Screening crystals of space group P4/mmm that contain manganese for a specified density of states near the Fermi level

Candidates: 10 crystals of space group P4/mmm that contain manganese. Target: a density of states near the Fermi level of 1.26 states/eV per atom, within 0.04 states/eV per atom. Method PBEsol, code CP2K, one candidate per run. Before these calculations, all structures were relaxed with PBE.

The mean atomic mass of each candidate is already known and is listed below.

```
candidate  mean atomic mass (u)
Hf3Mn                       148
Mn2CoPd                      69
Zr3Mn                        82
MnFe2Pt3                    125
Mn2ZnNi                      58
Y2TiMnO6                     38
La2TiMnO6                    48
MnGa                         62
ScMn2CuS4                    43
Ca2VMnO6                     28
```

Earlier results for crystals of space group P4/mmm that contain manganese show that those with a higher mean atomic mass mostly have a higher density of states near the Fermi level. This guides the choice.

First calculated: Mn2ZnNi, at 0.70 states/eV per atom. The result falls short of the target. Next is a crystal with a higher mean atomic mass, MnFe2Pt3 (125 u), which gives 0.66 states/eV per atom. With MnFe2Pt3, the result went the wrong way, so the mean atomic mass is not all that counts. The search goes on from here. Since the value is below the target, a candidate with a higher mean atomic mass follows: Hf3Mn, at 148 u. Result: 1.25 states/eV per atom. This is the crystal sought, and the search ends.